For ZrTi3O8 (C2/m), the goal is a lattice parameter c of 4.81 Å within 0.01 Å, and the share of Ti replaced by Hf that gives it is sought through optB88-vdW calculations in SIESTA. Only the settings 0, 33.3, 66.7 and 100 % were available for the runs.

The first run, at 0 %, gives 4.70 Å. With the first setting already at the limit of the range and its result too low, every remaining candidate lies on one side. Next in line is 33.3 %, with a result of 4.77 Å. The last two runs, joined by a straight line, point to about 52 %. The run is made at 66.7 %, the nearest available setting, with a result of 4.81 Å. This is within the tolerance, and the search ends after three runs.